We look for the strain along [001] under uniaxial stress at which SiO2 (Pna2_1) has a volume per atom of 15.736 Å³, within 0.010 Å³. All runs use Tersoff in LAMMPS. Calculations can be run at -2.25, -1.5, -0.75 and 0 % and at no other settings.

Starting at 0 % gives 15.755 Å³. The value so far is too high. Since stretching a crystal usually gives it more volume, the next run used −0.75 %, which gave 15.705 Å³. Outcome: no suitable setting. The results for the neighbours −0.75 % and 0 % enclose 15.736 Å³, both outside the tolerance. 0 % is closest, giving 15.755 Å³. The line through both results meets the target at roughly −0.28 %.